Here, PBE calculations in VASP 6.6.1 locate the biaxial strain in the (001) plane that gives Ag2PdO2 (Immm) a density of 8.20 g/cm³ to within 0.01 g/cm³. Only the settings 0, +1.2, +2.4 and +3.6 % are available for this search.

At 0 %, the first calculation gives 8.27 g/cm³.

The current value is too high. It is known that stretching a crystal usually lowers its density. This points the search to +1.2 %, and the run there gives 8.20 g/cm³. This meets the target of 8.20 g/cm³ within the tolerance, so no further run follows.